Which biaxial strain in the (0001) plane puts the volume per atom of Sc2AlInN4 (R-3m) at 11.16 Å³, within 0.04 Å³? Calculations with PET-OMat-S+D3(BJ) in UPET 0.3.1 settle it. Runs are only available at -1.2, 0, +1.2 and +2.4 %.

At +2.4 % the result is 11.24 Å³.

Stretching a crystal usually gives it more volume. With the current value too high, that points to 0 %, and the run there gives 10.85 Å³.

0 % and +2.4 % bracket the target, so +1.2 % is next. It gives 11.04 Å³.

There is no setting that hits 11.16 Å³. It falls between the results of the adjacent settings +1.2 % and +2.4 %, both outside the tolerance. Closest: +2.4 %, with 11.24 Å³. By linear interpolation the target corresponds to about +1.9 %.